### Target ionisation energy in films with (11-20) faces

Among 10 films with (11-20) faces, one with an ionisation energy of 4.5 eV, within 0.1 eV, is sought. The ionisation energy is obtained with PW91 in VASP, one candidate per run. Geometries come from a prior relaxation with PBE.

For each candidate, the band gap from earlier calculations is given below.

```
candidate	crystal structure	film	band gap (eV)
SnPb2Se2S(11-20)	P3m1	8.6 Å	1.00
ZnCdTe2(11-20)	R3m	6.8 Å	1.58
LiAlO2(11-20)	R-3m	12.7 Å	3.58
CaCd2As2(11-20)	P-3m1	6.7 Å	0.20
TiSiC2(11-20)	P3m1	8.0 Å	0.69
ZnCdO2(11-20)	R3m	6.9 Å	0.92
Si5C(11-20)	P3m1	3.6 Å	0.63
Li2TaSbO6(11-20)	R-3	10.4 Å	2.26
Si2Sn(11-20)	P3m1	8.3 Å, H-capped	1.23
Hg2PBr(11-20)	R3m	8.7 Å	1.37
```

Earlier results for films with (11-20) faces show that those with a larger band gap mostly have a higher ionisation energy. This guides the choice of the next candidate. Starting with Si2Sn(11-20), the result is 4.7 eV. The value exceeds the target, so the search moves to a smaller band gap. SnPb2Se2S(11-20), at 1.00 eV, gives 4.5 eV. With this result the target of 4.5 eV is met, and the search stops after two runs.